A crystal with a set band gap among crystals of space group P3m1 that contain nitrogen

The task is to find a crystal with a band gap of 4.27 eV, within 0.20 eV, among 13 crystals of space group P3m1 that contain nitrogen. Calculations run one by one with LDA in GPAW 26.7.0.

For each candidate, the volume per atom is already known from earlier calculations. The values are:

```
candidate  volume per atom (Å³)
Al2PN                      14.7
AlH2N                       9.3
InH2N                      12.1
MgSiN2                     10.6
AlSbAsN                    19.8
Al5GaN6                    10.5
Ga2InN3                    12.6
ZrZnN2                     11.6
GaBN2                       8.6
InBN2                      10.0
ScInN2                     14.2
AlBAsN                     12.1
AlBN2                       8.0
```

Earlier results for crystals of space group P3m1 that contain nitrogen show a trend. Those with a larger volume per atom mostly have a smaller band gap. This guides the choice of the next candidate.

1. The first candidate is Al5GaN6. Its band gap comes out as 3.64 eV.
2. Too low. So the next pick has a smaller volume per atom. AlH2N, with 9.3 Å³, gives 4.16 eV.

AlH2N meets the target with 4.16 eV. The search took two runs.